Using G0W0@LDA in ABINIT, I searched 11 crystals that contain barium for a minimum direct gap of 4.12 eV, within 0.10 eV, one calculation at a time. Before these calculations, I had relaxed the crystal structures with PBE. Here is the mean atomic mass of each candidate, known in advance:

```
candidate         structure  mean atomic mass (u)
BaTiO3                 Amm2                 46.64
BaS                P6_3/mmc                 84.70
BaS               CsCl type                 84.70
BaZrO3     cubic perovskite                 55.31
BaF2               fluorite                 58.44
BaPbO2               P4/mmm                 94.13
BaSrO2               P4/mmm                 64.24
BaHCl                P4/nmm                 57.93
BaS               rock salt                 84.70
BaS               NiAs type                 84.70
BaC2                 I4/mmm                 53.78
```

Earlier results for crystals that contain barium show that those with a higher mean atomic mass mostly have a smaller minimum direct gap, and I used this to guide my choice. First up is BaHCl, with a minimum direct gap of 5.48 eV. The result is above the target, so I picked BaSrO2, whose mean atomic mass is higher at 64.24 u. It gives 4.07 eV. So this is the crystal the search was meant to find.